Which biaxial strain in the (001) plane gives SiC (zinc blende) a minimum direct gap of 4.557 eV, within 0.007 eV? We find out by calculation with PBE+D3 in Quantum ESPRESSO. Before these calculations, all structures had been relaxed with PBEsol. Runs are available only at 0, +1.5, +3 and +4.5 %.

The starting point is +4.5 %. There the value is 4.410 eV. The first run used an extreme setting. Its value is too low. Only settings on one side remain. The next run uses +1.5 %. It gives 4.503 eV. By a linear estimate, the target lies at about -0.2 %. The nearest setting available is 0 %, which yields 4.556 eV. This falls within the tolerance. No further runs are needed.